To identify which of 10 crystals of space group P6_3/mmc that contain oxygen reaches a band gap of 3.37 eV, within 0.20 eV, the candidates are calculated in turn with rSCAN in VASP. The geometries were taken from an earlier relaxation with PBE.

Values of the mean atomic mass are known for all candidates and are summarised below.

```
candidate  mean atomic mass (u)
YTiO3                      37.0
BaTiO3                     46.6
SiO2                       20.0
BaReO3                     74.3
MgO                        20.2
GeO2                       34.9
BaMnO3                     48.1
YMnO3                      38.4
BaSnO3                     60.8
SnO2                       50.2
```

Earlier results for crystals of space group P6_3/mmc that contain oxygen show that a higher mean atomic mass mostly goes with a smaller band gap. This is used to guide the choice.

A band gap of 5.97 eV is obtained for the first candidate, SiO2. As the value is too high, YMnO3 is calculated next, its mean atomic mass being higher at 38.4 u. The result is 0.00 eV. As the value is too low, GeO2 is calculated next, its mean atomic mass being lower at 34.9 u. The result is 3.30 eV. With this result, the search is concluded. This crystal meets the target.